## Finding the strain along [110] under uniaxial stress that gives GeO2 (rutile) a chosen minimum optical phonon frequency

Our question is at what strain along [110] under uniaxial stress the minimum optical phonon frequency of GeO2 (rutile) reaches 151.3 cm⁻¹, allowing a tolerance of 0.5 cm⁻¹. To answer it, we run calculations with PBEsol in the unnamed code. Only -2, -1, 0, +1 and +2 % are available as settings for the runs, and any answer must be chosen from among them.

The first run is made at 0 % and gives a value of 148.6 cm⁻¹.

That lies below the target, and one run alone cannot tell us the direction. A second run at +2 % gives 153.1 cm⁻¹.

A straight line through the last two runs reaches the target at about +1.2 %. The nearest setting available is +1 %, and it gives 151.1 cm⁻¹.

That result is close enough to the target, 151.3 cm⁻¹, and the search ends after three runs.

Before moving on, let us collect the runs we have just described in one table, keeping the order in which they were done.

| strain (%) | min. optical phonon at Γ (cm⁻¹) |
|---|---|
| 0 | 148.6 |
| 2 | 153.1 |
| 1 | 151.1 |